A bulk modulus of 34 GPa, within 5 GPa, was sought among 11 crystals that contain indium by calculating one candidate at a time with SevenNet-0 in SevenNet 0.13.0. For each candidate, the mean nearest-neighbour distance is known from previous calculations and is shown in the table below.

| candidate | structure | mean nearest-neighbour distance (Å) |
|---|---|---|
| In4Sb2AsP | Pm | 2.676 |
| Sc2Al3InCd3O12 | Cm | 2.001 |
| In2Ni3Ag | I4mm | 2.550 |
| In2BiAs | P-4m2 | 2.779 |
| GaInCuAgO4 | P3m1 | 2.015 |
| AlInCu2O4 | R-3m | 1.919 |
| Ga3InSb2As2 | Pm | 2.586 |
| YAl4Ga4InN10 | Pm | 2.101 |
| GaIn4Sb3As2 | Cm | 2.690 |
| ScInCdO4 | R3m | 2.136 |
| CaIn2AsP | P6_3mc | 2.753 |

Earlier results for crystals that contain indium show that those with a larger mean nearest-neighbour distance mostly have a lower bulk modulus. This relation was used to guide the choice of candidates.

The first candidate is AlInCu2O4, whose bulk modulus was calculated as 139 GPa. As the value exceeded the target, Ga3InSb2As2, whose mean nearest-neighbour distance is larger at 2.586 Å, was calculated next and gave 42 GPa. A straight line through the last two results places the target at a mean nearest-neighbour distance of about 2.641 Å. Of the remaining candidates, In4Sb2AsP comes nearest (2.676 Å), and it gave 38 GPa. With this, the sought crystal was found after three runs in total.